The task was to identify which of 16 crystals of three elements has a minimum direct gap of 0.68 eV within 0.09 eV. The minimum direct gap was computed successively for individual candidates with WC in GPAW. For each candidate, the formation energy is already available from earlier calculations and is given in the table below.

| candidate | structure | formation energy (eV/atom) |
|---|---|---|
| BaTiO3 | P4mm | -3.1903 |
| SiPb2O4 | I4/mmm | -1.6879 |
| Ba3CdO4 | Amm2 | -2.1076 |
| GaB3P4 | P-43m | -0.2023 |
| Ga3As2P | P3m1 | -0.3255 |
| ScTaO4 | I-4m2 | -3.2342 |
| HfGeO3 | cubic perovskite | -2.1415 |
| Pb3Te2Se | I4/mmm | -0.4040 |
| LiZnN | half-Heusler | -0.3101 |
| MgTiO3 | cubic perovskite | -2.5883 |
| CsAu3S2 | P-3m1 | -0.4378 |
| YAlN2 | R-3m | -1.3852 |
| BaSnTe2 | R-3m | -0.9674 |
| GeSnO3 | cubic perovskite | -1.0655 |
| Si5CN8 | F-43m | -0.6262 |
| Al4As3P | Amm2 | -0.4872 |

Earlier results for crystals of three elements show that those with a higher formation energy mostly have a smaller minimum direct gap. This trend was used to guide the choice among the candidates.

We began with CsAu3S2, for which the minimum direct gap is 1.97 eV.

As the result exceeds the target, we turned to a crystal with a higher formation energy, namely GaB3P4 (-0.2023 eV/atom), which yields 0.23 eV.

A straight line through the two most recent results meets the target at a formation energy near -0.2632 eV/atom. The nearest remaining candidate, LiZnN with -0.3101 eV/atom, gives 0.62 eV.

This agrees with the target of 0.68 eV within the tolerance, so this crystal is the one sought, identified after three runs.